## The biaxial strain in the (100) plane at which Ti4Al3Mo (Cm) reaches a given density

This part of the data set asks at which biaxial strain in the (100) plane the density of Ti4Al3Mo (Cm) reaches 4.96 g/cm³, within 0.01 g/cm³. The answer comes from calculations with PET-OMAD-S in UPET. The settings covered by the runs are -3, -2, -1 and 0 %. No other settings can be checked with this data.

At -3 %, the first calculation gives 5.02 g/cm³. So far the value is too high. It is known that stretching a crystal usually lowers its density. This points to -2 % as the next setting, and the run there gives 4.96 g/cm³. This meets the target of 4.96 g/cm³ within the tolerance. The search took two runs in total.